Among 12 point defects in crystals that contain titanium, we looked for a substitution energy of 6.81 eV, within 0.30 eV. The substitution energy was computed with r2SCAN in the unnamed plane-wave code for one candidate at a time. Earlier calculations provide the distance to the site's neighbours for all candidates. The table lists them.

| candidate | crystal structure | defect | mean distance to neighbours (Å) |
|---|---|---|---|
| Zr2HfTiO8 | C222 | Y-doped, cell of 36 atoms | 2.237 |
| HfTi3Si8 | C222 | Ge-doped, cell of 36 atoms | 2.717 |
| Ti2GaC | P6_3/mmc | B-doped, cell of 32 atoms | 2.153 |
| BaTiO3 | R3m | Ge-doped, cell of 35 atoms | 2.436 |
| Ti2TaVSi4 | Pmm2 | Zr-doped, cell of 32 atoms | 2.881 |
| TiTeS | – | P-doped, sheet, cell of 36 atoms | 2.389 |
| Ti2InN | P6_3/mmc | Cd-doped, cell of 32 atoms | 3.028 |
| TiSi2 | Fddd | Mg-doped, cell of 36 atoms | 2.759 |
| Ba2ZrTiO6 | Pmm2 | In-doped, cell of 40 atoms | 2.164 |
| TiAlCo2 | Heusler | Ge-doped, cell of 32 atoms | 2.511 |
| Ti2AlPt2P | R3m | Au-doped, cell of 24 atoms | 2.633 |
| NaTi2BiO6 | R3 | In-doped, cell of 40 atoms | 2.093 |

Earlier results for point defects in crystals that contain titanium show that those with a larger distance to the site's neighbours mostly have a lower substitution energy. We used this to guide the choice.

1. The first calculation, for Mg-doped TiSi2, gives 3.10 eV.
2. The result falls short of the target. P-doped TiTeS, with its smaller distance to the site's neighbours of 2.389 Å, gives 1.66 eV.
3. The result for P-doped TiTeS moved away from the target, against the rule of thumb. The distance to the site's neighbours is not all that counts. To raise the result, we chose In-doped NaTi2BiO6, whose distance to the site's neighbours is smaller (2.093 Å). This gives 6.67 eV.

The result lies within the tolerance. This crystal is the one sought for a target of 6.81 eV, found after three runs.